Which strain along [1-100] under uniaxial stress brings the volume per atom of SiO2 (P6_222) to 13.77 Å³ within 0.01 Å³? PBEsol runs in Quantum ESPRESSO decide it. Choice of setting is restricted to -3.6, -2.4, -1.2 and 0 %.

Run 1, at -3.6 %, gives 13.64 Å³. So far the value is too low. It is known that stretching a crystal usually gives it more volume, so the next run uses -1.2 % and gives 13.77 Å³. This lies within tolerance. No further runs are needed.